Using GPAW 26.7.0 at the PBE level, we search for the pressure at which MgZnF4 (I4_1/amd) attains a lattice parameter c of 9.98 Å, to within 0.01 Å. The settings considered here are limited to 0, 2.5, 5 and 7.5 GPa.

The first calculation, at 5 GPa, gives 9.93 Å.
The present value is too low. Because pressure usually shortens the lattice parameters, the appropriate next setting is 0 GPa, and this yields 10.07 Å.
The last two runs, joined by a straight line, indicate a setting of about 3.2 GPa. The nearest available choice is 2.5 GPa, returning 10.00 Å.
The target of 9.98 Å lies between the results for the adjacent settings 2.5 GPa and 5 GPa, yet neither falls within the tolerance. The closer of the two is 2.5 GPa, at 10.00 Å, and linear interpolation places the target at approximately 3.2 GPa.

The runs are tabulated below in the order in which they were made.

```
pressure (GPa)  c (Å)
5                9.93
0               10.07
2.5             10.00
```